This memo records a search for the pressure at which Si2N2O (Cmc2_1) reaches a lattice parameter c of 4.79 Å, give or take 0.01 Å. All runs use PBE in VASP. Runs are available only at 0, 5, 10 and 15 GPa.

My first setting was 0 GPa, which gives 4.90 Å.

The value so far is too high. Since pressure usually shortens the lattice parameters, I moved to 5 GPa, which gave 4.83 Å.

The straight line through the last two results meets the target at about 7.9 GPa. At 10 GPa, the closest setting, the result is 4.77 Å.

I found no setting that works. 5 GPa and 10 GPa are adjacent settings whose results bracket 4.79 Å, yet both miss it by more than the tolerance. The nearer one is 10 GPa, at 4.77 Å. Linear interpolation puts the target at roughly 8.3 GPa.